### Finding the pressure that gives Sn (Pm-3m) the right lattice parameter a

At what pressure does Sn (Pm-3m) arrive at a lattice parameter a of 2.94 Å, give or take 0.01 Å? The search below answers this with optB86b-vdW calculations in VASP. Because runs can only be performed at 0, 2, 4 and 8 GPa, the question comes down to choosing among these settings.

The first run, at 0 GPa, gives 3.06 Å.

It is known that pressure usually shortens the lattice parameters. Since the value found so far is too high, the search shifts accordingly to 2 GPa, where the result is 3.02 Å.

Since the last step was on course but too small, the next run is placed further along, at 4 GPa, and yields 2.99 Å.

On a linear estimate, the target lies at about 7.3 GPa. The nearest setting that can be used is 8 GPa, and it gives 2.94 Å.

That falls inside the tolerance, which brings the search to a close.